### A search among crystals that contain iron for a specified minimum optical phonon frequency

Among 13 crystals that contain iron, a crystal with a minimum optical phonon frequency of 52.08 cm⁻¹, within 4.00 cm⁻¹, is sought. The candidates are calculated individually with MACE-MPA-0 in MACE. Earlier calculations provide the volume per atom for every candidate, as given in the following table.

| candidate | structure | volume per atom (Å³) |
|---|---|---|
| Fe3Pt | P4/mmm | 13.07 |
| Fe2CoPt | Cmmm | 12.99 |
| MnFe2CoPd8 | Pmm2 | 14.63 |
| FeCo3Cu3Mo | P-4m2 | 11.88 |
| Fe2GeSeS2 | Pc | 14.58 |
| Fe3Co2Ni | P4/mmm | 11.71 |
| TiFeBi2O6 | Amm2 | 15.99 |
| La2FeBiO6 | P-6m2 | 16.44 |
| MnFe4Pt5 | P2/m | 14.23 |
| GaFeNiPt | F-43m | 13.65 |
| Fe3Ni2 | R-3m | 11.68 |
| Fe2CoNi | I4/mmm | 11.49 |
| FePd2Pt | Heusler | 15.18 |

Previous calculations on crystals that contain iron show that a lower minimum optical phonon frequency is mostly found together with a larger volume per atom. The next candidate is chosen with this in mind. For the first candidate, Fe2GeSeS2, the minimum optical phonon frequency comes out as 107.36 cm⁻¹. Being too high, the last result points to a larger volume per atom. La2FeBiO6, with 16.44 Å³, is calculated next and gives 38.73 cm⁻¹. The straight line through the two most recent results reaches the target near a volume per atom of 16.08 Å³. TiFeBi2O6, with 15.99 Å³, is the closest candidate left. Its result is 53.51 cm⁻¹. With this result inside the tolerance, the crystal is identified and the search stops.